**Search over pressure for a target lattice parameter b in Cu5Au5Sn2 (P2)**

The question here is at which pressure the lattice parameter b of Cu5Au5Sn2 (P2) reaches 4.624 Å, within 0.005 Å. We answer it with calculations using r2SCAN in the unnamed code. Keep in mind that runs exist for 0, 2.5, 5, 7.5 and 10 GPa only.

We start at 0 GPa, which gives 4.711 Å. At this point the result is too high. It is known that pressure usually shortens the lattice parameters. The search therefore continues with 5 GPa, and the value becomes 4.652 Å. A straight line through the last two runs reaches the target at about 7.4 GPa. The nearest setting available is 7.5 GPa, which gives 4.627 Å. This meets the target within the tolerance. In total the search took three runs.